At which thickness of a film with (11-20) faces does the minimum direct gap of AlBN2 (P3m1) come to 2.47 eV, to within 0.04 eV? Calculations with PBE in CP2K are used to answer this. The crystal structures had been relaxed with PBEsol before these calculations were performed. Calculations are available only at the following settings: 4.3, 5.7, 7.1 and 8.6 Å.

The search begins at 5.7 Å, where the result is 2.30 eV. The value is too low, and one run alone does not indicate how the setting should change. A second calculation at 8.6 Å yields 2.68 eV. The target thus lies between the results at 5.7 Å and 8.6 Å, so the next run is made at 7.1 Å, between the two. It gives 2.46 eV. The deviation from the target is within the tolerance, and the search stops here.